The band gap of Hf2SiGeO8 (I-4) as a function of biaxial strain in the (001) plane

At what biaxial strain in the (001) plane is the band gap of Hf2SiGeO8 (I-4) equal to 4.407 eV, within 0.008 eV? We settle this with PBEsol calculations in VASP 6.6.1. Keep in mind that the runs are limited to 0, +0.5, +1 and +1.5 %.

At 0 %, the first result is 4.513 eV.
We started at the edge of the range and landed too high. From here the search can only go one way, so we try +0.5 %. This gives 4.463 eV.
From a linear estimate, the target should lie near +1.06 %. The closest setting available is +1 %, giving 4.411 eV.
This lands close enough to 4.407 eV, and we stop.